Target: a Debye temperature of 296 K ± 10 K, sought among 9 crystals that contain arsenic. Each candidate is a separate PET-OMat-S calculation in UPET 0.3.1. Previous calculations supply the volume per atom of each candidate, shown in the table that follows.

| candidate | structure | volume per atom (Å³) |
|---|---|---|
| Al2BAsP2 | I-4m2 | 18.35 |
| Ga4SbAsP2 | Cm | 23.68 |
| Al3InBi3As | Cm | 32.21 |
| Al2In4As3P3 | Cm | 25.84 |
| Al5SbAs3P | Cm | 24.16 |
| Al3Sb2As | Cc | 27.80 |
| AlIn2As3 | I-4m2 | 27.43 |
| B7Sb2As2P3 | R3m | 14.25 |
| MoAs | NiAs type | 16.28 |

The choice was guided by earlier results for crystals that contain arsenic: where the volume per atom is larger, the Debye temperature is mostly lower.

A first calculation for AlIn2As3 returns 269 K.

To bring the value up, a candidate with a smaller volume per atom is needed. Al2In4As3P3, whose volume per atom is 25.84 Å³, gives 298 K.

This crystal meets the target within the tolerance, and the search finished after two runs.